# Adjustment of biaxial strain in the (010) plane to reach a set density for BaSrTi2O6 (Imm2)

Calculations with MACE-MPA-0 in MACE were used to find at which biaxial strain in the (010) plane the density of BaSrTi2O6 (Imm2) came to 5.36 g/cm³, within 0.01 g/cm³. Only the settings 0, +1.2, +2.4 and +3.6 % were open to calculation.

Starting at +3.6 %, the calculation returned 5.12 g/cm³. The value so far was too low. Since stretching a crystal usually lowers its density, the next run used +2.4 %, which gave 5.19 g/cm³. The straight line through the two most recent results crossed the target near -0.5 %. At 0 %, the nearest available setting, the result was 5.36 g/cm³. The target of 5.36 g/cm³ was thereby met within the tolerance, and the search ended after three runs.